Which of 13 films with (100) faces has an ionisation energy of 5.039 eV, within 0.100 eV? The search answers this by calculating one candidate at a time with PBEsol in Quantum ESPRESSO.

For each candidate, the mean nearest-neighbour distance is already known from previous calculations. The table collects these values.

| candidate | crystal structure | film | mean nearest-neighbour distance (Å) |
|---|---|---|---|
| AlB2N3(100) | I-4m2 | 8.1 Å | 1.5876 |
| Hg3Te2Se(100) | I-4m2 | 4.5 Å | 2.6736 |
| Sc2O3(100) | C2/m | 4.3 Å | 2.0200 |
| Zr4HfO10(100) | I4/m | 8.0 Å | 2.0078 |
| Ga2InAs2P(100) | I-4m2 | 4.0 Å | 2.3880 |
| SiGeO4(100) | Cmmm | 6.1 Å | 1.7420 |
| NaSbO3(100) | Pnma | 5.5 Å | 2.0079 |
| NbAlO4(100) | C2/m | 5.8 Å | 1.8421 |
| Sc2AlN3(100) | Cmc2_1 | 16.0 Å | 1.9652 |
| KLaC2O6(100) | Pmn2_1 | 5.1 Å | 1.5140 |
| TiO2(100) | rutile | 9.2 Å | 1.8445 |
| Li2SnO3(100) | Cmc2_1 | 15.1 Å | 1.9226 |
| InAgSe2(100) | P4/nmm | 7.9 Å | 2.5630 |

Among films with (100) faces, a larger mean nearest-neighbour distance mostly goes with a lower ionisation energy. The search uses this to pick candidates.

A first calculation for InAgSe2(100) yields an ionisation energy of 4.689 eV. The result is too low. So the search turns to a smaller mean nearest-neighbour distance. The choice is Ga2InAs2P(100), at 2.3880 Å. Its result is 5.004 eV. This value is close enough to the target. No further crystal is checked.